### Data on PdPt (P4/mmm): biaxial strain in the (001) plane and the resulting volume per atom

The volume per atom of PdPt (P4/mmm) is to be brought to 14.87 Å³, within 0.01 Å³, by adjusting the biaxial strain in the (001) plane. Each setting is calculated with EAM using LAMMPS 22 Jul 2025. Calculations are available only at the following settings: -0.75, 0, +0.75 and +1.5 %.

The first setting tried is 0 %, and the value there is 14.75 Å³.

Because stretching a crystal usually gives it more volume, a value that is too low points the search towards +0.75 %, where the result is 14.81 Å³.

The last two runs, joined by a straight line, point to about +1.50 %. The nearest setting that can be used is +1.5 %, giving 14.87 Å³.

As this falls within the tolerance, the search is complete.